Selecting from crystals that contain oxygen by volume per atom

Among 12 crystals that contain oxygen, one with a volume per atom of 14.66 Å³, within 0.20 Å³, is sought. Candidates are calculated one at a time with PBEsol in the unnamed plane-wave code. The known mean atomic masses of the candidates are listed below.

| candidate | structure | mean atomic mass (u) |
|---|---|---|
| Cu8SeSO2 | F-43m | 54.3 |
| Ge2O | CdI2 type | 53.8 |
| VPbB2O6 | R-3 | 37.6 |
| MgTa2O6 | Pmn2_1 | 53.6 |
| LaYGe2O7 | C2 | 44.1 |
| Ba2ZrGeO6 | P4/mmm | 53.5 |
| Zn2Sn5O7 | C2/m | 59.7 |
| CaZnO2 | P-4m2 | 34.4 |
| Mg2MnZnO4 | P4mm | 29.1 |
| Li2GaInO4 | C2/m | 32.8 |
| GeTe2O6 | P2_1/c | 47.1 |
| Mn3O4 | Fd-3m | 32.7 |

Within crystals that contain oxygen, mean atomic mass and volume per atom mostly rise together in earlier results, with a higher mean atomic mass giving a larger volume per atom. This guides which candidate comes next.

Calculated first, Mn3O4 gives a volume per atom of 9.86 Å³. The value falls short, so the next candidate has a higher mean atomic mass: Cu8SeSO2 (54.3 u), giving 16.24 Å³. A straight line through the last two results puts the target at a mean atomic mass of about 49.0 u. Of those left, GeTe2O6 comes nearest (47.1 u), and it gives 14.79 Å³. This crystal is the one that was looked for, so the search ends here.